**Search for a target longitudinal speed of sound among crystals of space group Pm-3m**

Aim: find which of 15 crystals of space group Pm-3m reaches a longitudinal speed of sound of 2.2 km/s, give or take 0.2 km/s. Method PET-OMAD-S, program UPET, one crystal at a time.

The mean nearest-neighbour distance of every candidate is known from earlier calculations. I list them here.

| candidate | mean nearest-neighbour distance (Å) |
|---|---|
| K3NaI4 | 3.44 |
| Rb3LiI4 | 3.54 |
| Rb3AgCl4 | 3.14 |
| Na3AgBr4 | 2.92 |
| Na8Se3O | 2.68 |
| Sn4SbAs3 | 2.91 |
| Mg3CdO4 | 2.20 |
| Sr3PbSe4 | 3.09 |
| Al4P3N | 2.42 |
| Mg3PbS4 | 2.71 |
| SrCd3O4 | 2.40 |
| Lu3PbC | 2.56 |
| NiPt3Si8 | 2.39 |
| Na8Se3S | 2.88 |
| K4H3F | 2.75 |

Among crystals of space group Pm-3m, a larger mean nearest-neighbour distance has mostly gone with a lower longitudinal speed of sound in earlier results, so I let the mean nearest-neighbour distance guide my choice.

The first crystal I calculate is K4H3F, with a longitudinal speed of sound of 4.3 km/s. Too high. I switch to a larger mean nearest-neighbour distance, choosing Rb3AgCl4 at 3.14 Å: 3.1 km/s. Drawing a straight line through the last two points, I expect the target near a mean nearest-neighbour distance of 3.43 Å. I take K3NaI4 (3.44 Å) and get 2.5 km/s. Too high, so next a crystal with a larger mean nearest-neighbour distance: Rb3LiI4, at 3.54 Å. It gives 2.3 km/s. This crystal meets the target of 2.2 km/s, and the search is over.